**Screening crystals that contain selenium for a target effective electron mass**

This search covers 10 crystals that contain selenium, and the aim is an effective electron mass of 0.298 mₑ within 0.030 mₑ. Candidates are calculated one by one with PBE in VASP. Each candidate's band gap, known from earlier calculations, appears in the following table.

```
candidate      structure  band gap (eV)
GeSe2               Fdd2            1.5
NaLi2ZrCuSe4       P-42m            2.1
RbAuSe              Cmcm            1.7
Mg3Hg3SeS5            Cm            0.7
ScBiSb2Te4Se2         Pm            0.7
Na2Li2Se3S          P3m1            0.5
Na2Li2SeS3          P3m1            0.9
Mg2Cd4SeS5          P3m1            1.5
Y2CdSe4           spinel            0.6
GaTlSe2           I4/mcm            0.6
```

For crystals that contain selenium, earlier results point to a link: a larger band gap usually comes with a larger effective electron mass. The search uses this as a guide. A first calculation, for GaTlSe2, yields an effective electron mass of 0.349 mₑ. With the result too high, Na2Li2Se3S is chosen for its smaller band gap of 0.5 eV. It yields 0.278 mₑ. This crystal is the one the search was looking for, found after two runs.